The aim is to find the biaxial strain in the (0001) plane that gives C (P6_3/mmc) a mean nearest-neighbour distance of 1.5352 Å, to within 0.0030 Å. We run calculations with PBEsol in ABINIT 10.8.3 to find it. Only the following settings are possible for the runs: -2, -1, 0, +1 and +2 %.

The first result, at -1 %, is 1.5209 Å. The value so far is too low. We know that stretching a crystal usually moves its atoms apart. So the next run used 0 %. It gave 1.5340 Å. This is within the tolerance of the target, so the search ends.